Using r2SCAN+rVV10 in VASP 6.6.1, we search for the strain along [100] under uniaxial stress that brings the volume per atom of BiSI (Pnma) to 30.526 Å³, accepting any result within 0.030 Å³. The setup allows runs at -4.5, -3, -1.5 and 0 % only, and nothing in between.

The first run, at 0 %, gives 31.019 Å³. Our current value was too high. Physics helps here: stretching a crystal usually gives it more volume. That fixes the side of the next setting, -1.5 %, and the run there gave 30.750 Å³.

Drawing a straight line through the last two results puts the target at roughly -2.7 %. The next run was therefore at -3 %, the nearest available setting, and gives 30.547 Å³. This lies close enough to the target value of 30.526 Å³, so no further runs are needed.